### Finding the biaxial strain in the (0001) plane that gives GaIn3Te2Se2 (P3m1) a set density

Find, with PBE+D3(BJ) in GPAW, the biaxial strain in the (0001) plane that gives GaIn3Te2Se2 (P3m1) a density of 5.516 g/cm³ within 0.004 g/cm³. Runs can be made at 0, +0.5, +1 and +1.5 % only.

At +1 %: 5.544 g/cm³.

Stretching a crystal usually lowers its density. With the value too high, the search moves to +1.5 %, which gives 5.518 g/cm³.

This is within the tolerance of the target, so the search ends.